PbS (rock salt): density controlled by biaxial strain in the (110) plane

For PbS (rock salt), the biaxial strain in the (110) plane is sought at which the density comes to 7.463 g/cm³ (within 0.006 g/cm³). The runs use PET-MAD-S 1.6 in UPET 0.3.1. The accessible settings are limited to -0.5, 0, +0.5 and +1 %.

First run: 0 %, giving 7.418 g/cm³.

-0.5 % is chosen next, because the value is too low and stretching a crystal usually lowers its density. It gives 7.459 g/cm³.

This lies within the tolerance of the target, so no further run is needed. Total: two runs.